To find the pressure at which Sr2TiSnO6 (Pmm2) has a lattice parameter a of 3.946 Å within 0.002 Å, runs at several settings are calculated with r2SCAN+D3(BJ)-ATM in the unnamed plane-wave code. Calculations are available only at 0, 2.5, 5 and 7.5 GPa.

The search begins at 7.5 GPa, which gives 3.932 Å.
So far the value is too low. It is known that pressure usually shortens the lattice parameters, and this points to 2.5 GPa as the next setting. The calculation there gives 3.964 Å.
A linear estimate from the two latest runs gives about 5.3 GPa. Running at 5 GPa, the closest available setting, yields 3.947 Å.
The target is reached within the tolerance, and the search finishes here.